For Li2TaNbO6 (R3), the biaxial strain in the (0001) plane is changed until the density comes to 5.93 g/cm³, within 0.01 g/cm³. Method: MACE-MPA-0. Program: MACE 0.3.16. Runs are available only at -1.5, -0.75, 0, +0.75 and +1.5 %.

The search starts at +0.75 %. The result is 5.74 g/cm³. The value is too low, and stretching a crystal usually lowers its density. So 0 % comes next. It gives 5.81 g/cm³.

By a straight line through the last two results, the target lies near -1.29 %. So the next run is at -1.5 %. It gives 5.93 g/cm³. That is close enough to 5.93 g/cm³. Search done after three runs.